The target is a mean nearest-neighbour distance of 2.7827 Å for Cd4Hg2Te5S (P3m1), within 0.0009 Å. The corresponding strain along [0001] under uniaxial stress is located by a sequence of PBE calculations in VASP. Only the settings -2, -1, 0, +1 and +2 % are accessible to the calculations.

A first calculation at 0 % gives 2.7946 Å. The current value is too high. It is known that stretching a crystal usually moves its atoms apart. The search therefore moves to -1 %, which yields 2.7890 Å. A linear estimate from the last two runs gives about -2.1 %. Since -2 % is the nearest available setting, it is used next, yielding 2.7832 Å. Since this is within the tolerance, the search terminates here, having required three runs.